# Searching over the biaxial strain in the (001) plane for a wanted volume per atom of MnHgTe2 (P-4m2)

Here we search for the biaxial strain in the (001) plane that gives MnHgTe2 (P-4m2) a volume per atom of 33.81 Å³, to within 0.03 Å³. The calculations are done with PBE, using VASP. Only the following settings are open to us for calculations: -1.5, -0.75, 0, +0.75 and +1.5 %. Any answer must come from one of these.

To start, we run the calculation at −1.5 %. It gives 33.16 Å³. At this point the result is too low. Here a basic fact helps us: stretching a crystal usually gives it more volume. Following it, we choose 0 % for the next run and obtain 33.50 Å³. The last two runs define a straight line, and that line reaches the target near +1.37 %. The closest setting on offer is +1.5 %. It gives 33.79 Å³. That result lies within the tolerance, and we can stop here. The search took three runs.